The question is at which biaxial strain in the (001) plane the mean nearest-neighbour distance of BaMg2Pb2 (P4/nmm) reaches 3.073 Å, within 0.001 Å. I answered it with PBEsol calculations in VASP 6.6.1. Runs are restricted to the following settings: -0.75, 0, +0.75 and +1.5 %.

The first run, at 0 %, gives 3.065 Å. So far the value is too low. The next setting follows from the fact that stretching a crystal usually moves its atoms apart, which points to +1.5 %. Its result is 3.079 Å. From the last two runs, a linear estimate lands at about +0.86 %. At +0.75 %, the closest setting available, the result is 3.073 Å. That is within the tolerance, so the search stops here.